### Search over biaxial strain in the (001) plane for a wanted mean nearest-neighbour distance of Sr2TiTaO6 (P4/mmm)

Using VASP 6.6.1 with PBEsol, the search determines the biaxial strain in the (001) plane at which the mean nearest-neighbour distance of Sr2TiTaO6 (P4/mmm) equals 2.1308 Å, within a tolerance of 0.0008 Å. Calculations are limited to a fixed set of settings, namely -0.75, 0, +0.75 and +1.5 %.

Starting at 0 %, the workflow obtains 2.1260 Å. It is known that stretching a crystal usually moves its atoms apart. With the value so far too low, the workflow continues on the side this indicates and calculates +0.75 %, which yields 2.1303 Å. This meets the target within the allowed tolerance, and the search ends with two runs in total.